Search over share of Se replaced by S for a target mean nearest-neighbour distance in NbW3Se8 (Pm)

We looked for the share of Se replaced by S at which NbW3Se8 (Pm) has a mean nearest-neighbour distance of 2.414 Å, to within 0.007 Å, using r2SCAN+D3(BJ) in VASP 6.6.1. Calculations could be set up at 0, 12.5, 62.5, 75 and 100 % and at no other settings.

At 62.5 %, the first calculation gave 2.453 Å.

Too high. With only one point the direction was unclear, so we ran a second calculation at 100 %, which gave 2.417 Å.

The run at 100 % gave 2.417 Å, which met the target of 2.414 Å. The search took two runs.